The aim is to find the biaxial strain in the (100) plane for which SrCu2O2 (I4_1/amd) has a mean nearest-neighbour distance of 1.961 Å, with a tolerance of 0.002 Å. Each run is a calculation with PBEsol in Quantum ESPRESSO. Results can be looked up for the settings -1.5, 0, +1.5 and +3 %, but not for any intermediate setting.

A first calculation at 0 % yields 1.949 Å. The value so far is too low. Since stretching a crystal usually moves its atoms apart, the next run moves to +3 %, which gives 1.971 Å.

A linear estimate from the last two runs puts the target near +1.6 %. We use the closest available setting, +1.5 %, and get 1.961 Å. The run at +1.5 % gives 1.961 Å and meets the target of 1.961 Å. In total we needed three runs.